**Finding the right biaxial strain in the (010) plane for a target Fermi velocity in Nb2CN (Imm2)**

My question here is simple: what biaxial strain in the (010) plane brings the Fermi velocity of Nb2CN (Imm2) to 3.489 ×10⁵ m/s, give or take 0.010 ×10⁵ m/s? To find out, I ran PBE calculations in VASP. I could only run the calculations at -1.5, 0, +1.5 and +3 %, so the answer has to come from those settings.

I began with 0 %, which gives 3.389 ×10⁵ m/s. Too low, but a single run does not show which way the value moves. A second run at +3 % gives 3.245 ×10⁵ m/s. A straight line through the last two runs reaches the target at about -2.1 %. The nearest setting available is -1.5 %, and it gives 3.489 ×10⁵ m/s. This is within the tolerance, so the search is over.